Calculations with PBE, run in GPAW, are used here to find which of 14 crystals of three elements has a bulk modulus of 37.76 GPa, within a tolerance of 8.00 GPa, testing one candidate at a time.

The starting point is the volume per atom of each candidate, which earlier calculations have already supplied:

```
candidate                  volume per atom (Å³)
PbTiO3 (P4mm)                            14.055
TaAlRu2 (Heusler)                        14.788
LiAlAg2 (P4/mmm)                         16.048
In3Sb2P (I-4m2)                          32.583
KInSn (half-Heusler)                     34.496
BaNbO3 (cubic perovskite)                13.988
CuAgBr2 (R3m)                            27.191
Zn2TeS (R3m)                             24.580
IrMoSi (half-Heusler)                    16.709
CdPbSe2 (R-3m)                           26.544
YAsO4 (I4_1/amd)                         13.515
ScBN2 (P4/mmm)                            9.350
Cs3RbF4 (Cmmm)                           27.442
Mg3ZnO4 (P3m1)                           12.267
```

Previous results for crystals of three elements point to a pattern. Those with a larger volume per atom tend to have a lower bulk modulus, and this pattern steers the search.

1. For IrMoSi, tried first, the bulk modulus is 216.84 GPa.
2. This is too high, so the next candidate should have a larger volume per atom: KInSn, with 34.496 Å³. It gives 21.87 GPa.
3. A linear estimate from the two latest results suggests a volume per atom of roughly 33.046 Å³. Among those not yet tried, In3Sb2P is nearest, with 32.583 Å³. Its result is 43.61 GPa.

With this, the target of 37.76 GPa is met within the tolerance, and the search among the crystals is over.